We determine the biaxial strain in the (001) plane at which the density of ZrHf3N4 (Cmmm) reaches 11.74 g/cm³ to within 0.02 g/cm³, using SevenNet-0 calculations performed with SevenNet. Runs could be performed exclusively at -1, 0, +1 and +2 %, and no intermediate settings were considered.

At −1 %, the first result is 12.07 g/cm³.

The value obtained so far is too high. Since stretching a crystal usually lowers its density, the next run used +1 %, which gave 11.85 g/cm³.

A linear estimate based on the last two runs places the target near +2.0 %. The closest available setting is +2 %, which yields 11.75 g/cm³.

The value thus meets the target of 11.74 g/cm³ within the stated tolerance, and the search ends here after three runs.